### Pressure as a means of setting the density of Ba2Hf2Te3Se3 (P-6m2)

Calculations with PBE in CP2K 2026.2 are used to locate the pressure at which the density of Ba2Hf2Te3Se3 (P-6m2) reaches 6.86 g/cm³ to within 0.03 g/cm³. Runs are limited to 0, 1, 2, 3 and 4 GPa, and no intermediate settings are available.

The initial calculation at 4 GPa yields 7.00 g/cm³. Physically, pressure raises the density. As the value so far is too high, the next run was made with 2 GPa, which yields 6.70 g/cm³. The last two results define a straight line that meets the target at about 3.1 GPa. At 3 GPa, the nearest setting available, the value is 6.85 g/cm³. The deviation from the target is now within the tolerance. In all, three runs were made.